**Screening films that contain lithium for a target surface energy**

Which of 8 films that contain lithium has a surface energy of 0.46 J/m², within 0.05 J/m²? The candidates were calculated one at a time with r2SCAN+rVV10 in the unnamed plane-wave code to answer this.

Known from earlier work, the mean nearest-neighbour distance of each candidate appears in the table below.

| candidate | crystal structure | film | mean nearest-neighbour distance (Å) |
|---|---|---|---|
| LiNbO3(0001) | R-3 | 4.7 Å | 1.8939 |
| Li3PS4(100) | I-42m | 5.5 Å | 2.1403 |
| LiOsO3(11-20) | R-3c | 7.6 Å | 1.8537 |
| LiTaO3(11-20) | R3c | 7.8 Å | 1.8964 |
| LiInSe2(010) | Pna2_1 | 8.6 Å | 2.5152 |
| LiGaCo2O4(010) | C2/m | 5.7 Å | 1.8845 |
| LiNiSO(11-20) | P3m1 | 6.0 Å | 1.9287 |
| Na3LiAgBr2Cl3(100) | Imm2 | 7.9 Å | 2.6159 |

The choice of candidates was guided by a trend seen earlier for films that contain lithium: where the mean nearest-neighbour distance is larger, the surface energy is mostly lower. The search begins with LiTaO3(11-20), which gives a surface energy of 1.74 J/m². The value is too high, which points to a crystal with a larger mean nearest-neighbour distance, and Na3LiAgBr2Cl3(100), whose mean nearest-neighbour distance is 2.6159 Å, yields 0.42 J/m². This is the crystal the search was looking for, so no further candidates were examined.